# Finding the strain along a shortest lattice vector under uniaxial stress that gives Pb2SeS (single layer) the mean nearest-neighbour distance we want

I searched for the strain along a shortest lattice vector under uniaxial stress at which the mean nearest-neighbour distance of Pb2SeS (single layer) is 2.7188 Å, give or take 0.0005 Å, using PBEsol in GPAW. Keep in mind that the calculations can only be done at 0, +1, +2 and +4 %.

Starting at 0 %, the calculation gave 2.7211 Å.

After the first result came back too high at an end of the range, the search could only go one way. +1 % was next in line and returned 2.7191 Å.

This lands close enough to the target of 2.7188 Å, and the search ended after two runs.